## Volume per atom of TiNbC (P3m1) as a function of biaxial strain in the (0001) plane

The aim is to find the biaxial strain in the (0001) plane at which TiNbC (P3m1) has a volume per atom of 13.12 Å³, within 0.01 Å³. Method: PET-OMAD-S in UPET. Calculations can be done at -1.5, -1, -0.5 and 0 % and at no other setting.

A run at 0 % yields 13.30 Å³. The value so far is too high. Since stretching a crystal usually gives it more volume, the next setting is -0.5 %. It gives 13.22 Å³.

A straight line through the last two runs reaches the target at about -1.13 %. The nearest available setting is -1 %, which gives 13.12 Å³. Close enough to the target. Search finished after three runs.